Among 14 films with (001) faces, the one with a surface energy of 1.257 J/m², within 0.060 J/m², was sought. The surface energy was calculated for one candidate at a time at the MACE-MPA-0+D3(BJ) level with MACE.

For each candidate, the mean nearest-neighbour distance obtained in earlier calculations is summarized in the table below.

```json
[
  {"candidate": "InS(001)", "crystal structure": "Pnnm", "film": "7.9 Å", "mean nearest-neighbour distance (Å)": 2.5551},
  {"candidate": "YN(001)", "crystal structure": "rock salt", "film": "4.9 Å", "mean nearest-neighbour distance (Å)": 2.2444},
  {"candidate": "SiO2(001)", "crystal structure": "P4_12_12", "film": "15.8 Å", "mean nearest-neighbour distance (Å)": 1.6098},
  {"candidate": "K2MnF4(001)", "crystal structure": "I4/mmm", "film": "13.1 Å", "mean nearest-neighbour distance (Å)": 2.2992},
  {"candidate": "Al2O3(001)", "crystal structure": "C2/m", "film": "16.5 Å", "mean nearest-neighbour distance (Å)": 1.7784},
  {"candidate": "NaLuO2(001)", "crystal structure": "I4_1/amd", "film": "5.0 Å", "mean nearest-neighbour distance (Å)": 2.1935},
  {"candidate": "Al2Ga2GeO8(001)", "crystal structure": "C2/m", "film": "7.6 Å", "mean nearest-neighbour distance (Å)": 1.8241},
  {"candidate": "W2MoSi6(001)", "crystal structure": "C222", "film": "13.2 Å", "mean nearest-neighbour distance (Å)": 2.5250},
  {"candidate": "CdSb(001)", "crystal structure": "Pbca", "film": "17.1 Å", "mean nearest-neighbour distance (Å)": 2.8080},
  {"candidate": "PtSnS(001)", "crystal structure": "P2_13", "film": "12.2 Å", "mean nearest-neighbour distance (Å)": 2.4805},
  {"candidate": "ScInN2(001)", "crystal structure": "I4_1/amd", "film": "9.1 Å", "mean nearest-neighbour distance (Å)": 2.2075},
  {"candidate": "SrTe(001)", "crystal structure": "rock salt", "film": "13.4 Å", "mean nearest-neighbour distance (Å)": 3.2738},
  {"candidate": "AlN(001)", "crystal structure": "rock salt", "film": "10.1 Å", "mean nearest-neighbour distance (Å)": 1.9940},
  {"candidate": "TiGe2O6(001)", "crystal structure": "C2", "film": "5.9 Å", "mean nearest-neighbour distance (Å)": 1.7162}
]
```

Earlier results for films with (001) faces show that those with a larger mean nearest-neighbour distance mostly have a lower surface energy. This trend was used to guide the choice of candidates.

The calculation for K2MnF4(001), chosen as the first candidate, yielded 0.274 J/m².

Since the value fell short of the target, SiO2(001), with a smaller mean nearest-neighbour distance of 1.6098 Å, was calculated next, yielding 2.083 J/m².

Fitting a straight line to the last two results pointed to a mean nearest-neighbour distance of about 1.9246 Å. Next was AlN(001), with 1.9940 Å, the nearest available. Result: 1.931 J/m².

As the value was too high, YN(001) was taken next because of its larger mean nearest-neighbour distance of 2.2444 Å. A value of 1.255 J/m² was obtained.

Since this result lies within the tolerance, the search was concluded with this crystal.